# Looking through crystals of space group R3c that contain sulfur for a given band gap

Among 10 crystals of space group R3c that contain sulfur, which one reaches a band gap of 0.48 eV within 0.04 eV? The band gap is calculated for a single candidate at a time, using PBEsol in GPAW. For each candidate, the volume per atom is available from previous calculations and is listed below.

| candidate | volume per atom (Å³) |
|---|---|
| Li3BiS3 | 19.285 |
| Cu3PS3 | 16.742 |
| Au3PS3 | 20.485 |
| NaTaS3 | 20.755 |
| Ag3AsS3 | 20.528 |
| Ag3PS3 | 20.090 |
| KTaS3 | 22.272 |
| AlBiS3 | 20.980 |
| AlGaS3 | 17.628 |
| NaSbS3 | 22.434 |

To choose the next candidate, we rely on a trend seen in earlier results for crystals of space group R3c that contain sulfur: a larger volume per atom mostly comes with a smaller band gap.

The first candidate is Cu3PS3, and its band gap comes out as 0.96 eV.

To bring the result down, we choose AlGaS3, whose volume per atom is larger at 17.628 Å³. The calculation gives 1.57 eV.

AlGaS3 takes us further from the target, which the rule of thumb does not predict. The volume per atom alone does not decide the outcome, so the search goes on. To bring the result down, we choose NaTaS3, whose volume per atom is larger at 20.755 Å³. The calculation gives 0.79 eV.

From the last two results, a straight line reaches the target at a volume per atom of about 21.998 Å³. We take KTaS3 (22.272 Å³), the nearest remaining candidate, and get 0.50 eV.

The value agrees with the target within the tolerance, and the search is complete after four runs.